Question: which of 11 crystals of space group P2_13 reaches a density of 5.7 g/cm³, within 0.2 g/cm³? I answer it one calculation at a time, with PBEsol in GPAW 26.7.0. Known mean atomic mass for all candidates:

| candidate | mean atomic mass (u) |
|---|---|
| AlCo | 43 |
| RhPSe | 71 |
| MoSi | 62 |
| OsPb | 199 |
| CoSbS | 71 |
| CrSi | 40 |
| ZrSO | 46 |
| IrSbSe | 131 |
| RuTeSe | 103 |
| PdSi | 67 |
| RhSbS | 86 |

Earlier results for crystals of space group P2_13 show that those with a higher mean atomic mass mostly have a higher density. I use this to choose candidates.

Starting with IrSbSe: 11.1 g/cm³.

That is above the target. Next is MoSi, with a lower mean atomic mass of 62 u. Result: 7.3 g/cm³.

Too high. Moving to a lower mean atomic mass, the next choice is CrSi (40 u), which yields 5.6 g/cm³.

That is the crystal sought. I needed three runs to find it.